Among crystals that contain strontium, a crystal with a given refractive index

Among 9 crystals that contain strontium, the aim is to find one with a refractive index of 1.5, within 0.1, by calculating the refractive index with PBEsol in VASP for one candidate after another.

The band gap of each candidate is known from earlier calculations and is listed below.

| candidate | structure | band gap (eV) |
|---|---|---|
| Sr6GeO8 | Fm-3m | 1.681 |
| Ba4Sr2H3N3 | C2/m | 1.703 |
| SrTi2SnO6 | Fm-3m | 1.410 |
| SrICl | half-Heusler | 4.091 |
| Sr2ClF3 | Pn-3m | 5.798 |
| Sr4H4BrCl3 | I4mm | 3.744 |
| Ba2SrWO6 | R-3 | 2.975 |
| Sr2TaBiO6 | R-3 | 2.330 |
| Sr2TeSe | P4/mmm | 1.712 |

Among crystals that contain strontium, a larger band gap has mostly gone with a lower refractive index in earlier results, and this guides the search.

To begin with, Sr2TaBiO6 is calculated and yields 2.4.

Too high a result calls for a larger band gap, and SrICl, with 4.091 eV, gives 1.9.

Linear estimation from the last two results suggests a band gap of about 5.500 eV. Nearest among those left is Sr2ClF3, with 5.798 eV, which gives 1.6.

The crystal thus meets the target within the tolerance, and the search ended.